This section describes a search for the thickness of a film with (101) faces that brings the mean nearest-neighbour distance of IrO2 (rutile) to 1.9080 Å, within 0.0010 Å. All runs use r2SCAN+D3(BJ) in the unnamed code. Runs can be carried out at 5.2, 7.7, 10.3 and 12.9 Å only.

The search begins at 10.3 Å, where the result is 1.9308 Å. The value exceeds the target, but one run alone does not indicate the direction of change. A second calculation at 5.2 Å gives 1.9079 Å. The result matches the target within the tolerance, and the workflow stops after two runs.